### A target density of states near the Fermi level among crystals of three elements

Using PBE+D3(BJ) in GPAW 26.7.0, we calculate the density of states near the Fermi level of 13 crystals of three elements one at a time until one reaches 1.25 states/eV per atom, within 0.04 states/eV per atom. All structures had been relaxed with PBE before the properties were calculated with a different method.

The following list gives the known mean atomic mass for all candidates.

<table>
<tr><th>candidate</th><th>mean atomic mass (u)</th></tr>
<tr><td>Si2GeC (P3m1)</td><td>35.20</td></tr>
<tr><td>CeZnCu (Imm2)</td><td>89.68</td></tr>
<tr><td>Ga2PN (R3m)</td><td>46.11</td></tr>
<tr><td>GaBi3Br3 (Pm-3m)</td><td>133.77</td></tr>
<tr><td>MgAlAg2 (Heusler)</td><td>66.76</td></tr>
<tr><td>Ga2AsN (R3m)</td><td>57.09</td></tr>
<tr><td>Hg2AsCl (P3m1)</td><td>127.89</td></tr>
<tr><td>CsHg4As3 (P4/mmm)</td><td>145.00</td></tr>
<tr><td>GePb2C (P3m1)</td><td>124.76</td></tr>
<tr><td>Ga2AsN (P3m1)</td><td>57.09</td></tr>
<tr><td>Ba3La2Bi3 (P-4m2)</td><td>164.59</td></tr>
<tr><td>SiGe2Pb3 (P3m1)</td><td>132.49</td></tr>
<tr><td>Cu4SbAs (P4mm)</td><td>75.14</td></tr>
</table>

For crystals of three elements, earlier results indicate that the mean atomic mass and the density of states near the Fermi level mostly rise together, with a higher mean atomic mass going with a higher density of states near the Fermi level. We let this guide the search.

1. For the first candidate, Cu4SbAs, the calculation gives 0.34 states/eV per atom.
2. The result is too low, so we pick GaBi3Br3, which has a higher mean atomic mass of 133.77 u. Its calculation gives 0.45 states/eV per atom.
3. Since the result is below the target, we turn to a crystal with a higher mean atomic mass, namely Ba3La2Bi3 (164.59 u). It gives 1.22 states/eV per atom.

We have therefore found the crystal in question and can stop here.